Which biaxial strain in the (0001) plane gives HfTiSi2C4 (P3m1) a band gap of 0.82 eV, within 0.01 eV? Runs with LDA in SIESTA 5.4.2 settle it. All geometries come from an earlier relaxation with PBE. Calculations can be done at -3, -1.5, 0, +1.5 and +3 % and at no other setting.

Starting at +3 % gives 1.04 eV. Starting at the extreme setting left a value that is too high. Every remaining setting lies on one side. The next run uses 0 % and gives 0.93 eV. A straight line through the last two runs reaches the target at about −3.0 %. The nearest available setting is −3 %, which gives 0.82 eV. At −3 % the result is 0.82 eV, which meets the target of 0.82 eV after three runs.